The aim is to find the share of Zr replaced by Hf at which BaZr2SnO6 (Pmm2) has a band gap of 3.129 eV, to within 0.020 eV. I use PBEsol in GPAW. I can run calculations only at the following settings: 0, 25, 50, 75 and 100 %.

At 25 %, the result is 2.839 eV.

That is too low, and one run does not show which way to go, so I try 50 %. It gives 2.950 eV.

Drawing a straight line through the last two results puts the target near 90 %. At 100 %, the nearest setting, I obtain 3.160 eV.

Runs at 50 % and 100 % enclose the target, so I go to 75 %. It gives 3.073 eV.

I found no setting that works. The target of 3.129 eV lies between the results for 75 % and 100 %, which are neighbours in the list, yet both miss the tolerance. Closest: 100 %, with 3.160 eV. Linear interpolation puts the target near 91 %.